For Mo (bcc), I searched for the share of Mo replaced by Ta that gives a longitudinal speed of sound of 4.19 km/s within 0.10 km/s, using EAM in LAMMPS. The setting can only take the values 0, 25, 50, 75 and 100 %.

A first run at 0 % yields 6.47 km/s. Result of the first run is too high, and it was taken at the outermost setting. The search therefore continues on the only side left, with 50 %, giving 4.92 km/s. Fitting a line through the last two results puts the target near 74 %. I ran the nearest setting, 75 %: 4.47 km/s. From a linear estimate the target lies at about 91 %, so next is 100 %, the closest available. It gives 4.12 km/s. That is close enough to 4.19 km/s to be within the tolerance, so no further runs are needed.